This example shows how to search for the biaxial strain in the (001) plane that brings the volume per atom of Sc2InN3 (Immm) to 11.942 Å³, within 0.040 Å³. Each run is an RPBE calculation in SIESTA 5.4.2. Only the following settings are available for the runs: -2.4, -1.2, 0, +1.2 and +2.4 %.

Starting at 0 %, we obtain 12.345 Å³. So far the value is too high. Since stretching a crystal usually gives it more volume, the next setting to try is -1.2 %, which gives 12.128 Å³. Fitting a straight line to the last two runs puts the target at about -2.2 %. Running at the nearest available setting, -2.4 %, we obtain 11.920 Å³. We have found it: -2.4 % gives 11.920 Å³, close enough to 11.942 Å³.